Finding the strain along [001] under uniaxial stress that gives ZrHfO4 (P-4m2) a target band gap

The question here is at which strain along [001] under uniaxial stress the band gap of ZrHfO4 (P-4m2) reaches 4.21 eV, within 0.01 eV, and we answer it with LDA calculations in Elk 10.4.9. Structure relaxation was done separately with PBEsol before the calculations shown here. Only the settings 0, +1.2, +2.4 and +3.6 % are available for runs, so the search is limited to these.

The first run, at 0 %, gives 4.15 eV.

The first run used the setting at the very end of the range, and its result came out too low. That leaves only the settings on one side of it, so the next run used +2.4 %, which gave 4.25 eV.

Drawing a straight line through the last two results puts the target near +1.4 %, so we run at +1.2 %, the closest setting available, and get 4.22 eV.

The result is within the tolerance, which completes the search after three runs.